The target is a strain normal to the plane of 1.314 % for Te (P3_121), to within 0.100 %. The setting varied is biaxial strain in the (11-20) plane, and each run uses LDA in CP2K. Calculations are available only at the following settings: -1.5, -0.75, +0.75 and +1.5 %.

Starting at +1.5 % yields −1.228 %.

The value so far is too low. Since a crystal that is stretched in a plane usually gets thinner across it, the next setting is +0.75 %, on the side this points to. It gives −0.625 %.

A straight line through the last two runs reaches the target at about −1.66 %. The nearest available setting is −1.5 %, which gives 1.356 %.

Here the result is close enough to 1.314 % to fall within the tolerance, which ends the search.